**The biaxial strain in the plane normal to [001] at which Ge2Sb2Te5 (P-3m1) reaches a target volume per atom**

We determine the biaxial strain in the plane normal to [001] at which Ge2Sb2Te5 (P-3m1) has a volume per atom of 31.40 Å³. The tolerance is 0.06 Å³. Calculations use PBE as implemented in the unnamed plane-wave code. Calculations are available only at -2.97, 0, +0.66 and +2.62 %.

The first run, at 0 %, gives 31.28 Å³. The result to date is too low. The next step follows from the fact that stretching a crystal usually gives it more volume. Setting +2.62 % gives 31.91 Å³.

A linear estimate places the target near +0.50 %. The closest available setting is +0.66 %. The run gives 31.44 Å³. With this result inside the tolerance, the search stops.